Selecting from point defects in crystals that contain tungsten by defect formation energy

Among 11 point defects in crystals that contain tungsten, which has a defect formation energy of 3.7 eV, within 0.1 eV? To find out, we calculated the defect formation energy of one candidate at a time with rev-vdW-DF2 in CP2K.

Below, the candidates are listed together with their maximum shift of a host atom from earlier calculations.

| candidate | crystal structure | defect | max. shift of a host atom (Å) |
|---|---|---|---|
| HfWSe2S2 | P3m1 | Se vacancy (next to 3 W), cell of 23 atoms | 0.120 |
| W4Si5Ge3 | Amm2 | W vacancy (next to 6 Ge and 4 Si), cell of 23 atoms | 0.104 |
| W3MoS8 | Pmm2 | Mo-on-W antisite (site 1 of 3), cell of 24 atoms | 0.007 |
| W3MoSe6S2 | Cm | Se-on-S antisite (site 2 of 2), cell of 24 atoms | 0.033 |
| TaWSe2S2 | P-6m2 | W-on-Ta antisite, cell of 24 atoms | 0.054 |
| WMoSe3S | P3m1 | Se vacancy (site 3 of 3), cell of 23 atoms | 0.082 |
| TaWS4 | P-6m2 | S vacancy (next to 3 Ta), cell of 23 atoms | 0.322 |
| W3Se2S4 | P3m1 | Se interstitial, cell of 37 atoms | 1.811 |
| NbWMo2S8 | Pmm2 | W-on-Mo antisite (site 2 of 2), cell of 24 atoms | 0.010 |
| W2Mo2SeS7 | Pm | W-on-Mo antisite (next to 5 S and 1 Se), cell of 24 atoms | 0.009 |
| NbW2Si5Ge | Cm | Ge-on-W antisite (next to 2 Ge and 8 Si), cell of 27 atoms | 0.157 |

The choice is guided by earlier results for point defects in crystals that contain tungsten: those with a larger maximum shift of a host atom mostly also have a higher defect formation energy.

We started with the Ge-on-W antisite in NbW2Si5Ge, which gives 4.1 eV. This is above the target, so we turned to the Se-on-S antisite in W3MoSe6S2, whose maximum shift of a host atom of 0.033 Å is smaller. Its result is 0.7 eV. A linear estimate from the last two results places the target near a maximum shift of a host atom of 0.142 Å. The closest remaining candidate is the Se vacancy in HfWSe2S2, at 0.120 Å, which gives 3.7 eV. With this result, the crystal is identified after three runs.